Matching a target Debye temperature among crystals that contain platinum

Here we search 10 crystals that contain platinum for a Debye temperature of 314 K, to within 2 K. Each candidate is calculated in turn with EAM, using LAMMPS. Here is the mean atomic mass of every candidate, which is known beforehand.

```
candidate,structure,mean atomic mass (u)
Fe4Ni3Pt,P4/mmm,74
Cu3AgPt2,Amm2,115
Fe3Co3Ni3PdPt2,Pm,85
Ni2PdPt,C2/m,105
Fe2CoNi4Pt,Pmm2,75
Fe5Ni4Pt3,Pm,92
CoCu2Pt,Pmmm,95
Fe6Co2NiPt3,Amm2,91
Co4NiPt2,C2/m,98
MgPd2Pt5,I4/mmm,152
```

In earlier results for crystals that contain platinum, a lower Debye temperature mostly came with a higher mean atomic mass, so the mean atomic mass serves as a guide. The first candidate is Fe3Co3Ni3PdPt2, with a Debye temperature of 300 K. Since the value falls short, we turn to Fe4Ni3Pt, with a lower mean atomic mass of 74 u. The result is 314 K. This is the crystal we were looking for, found after two runs.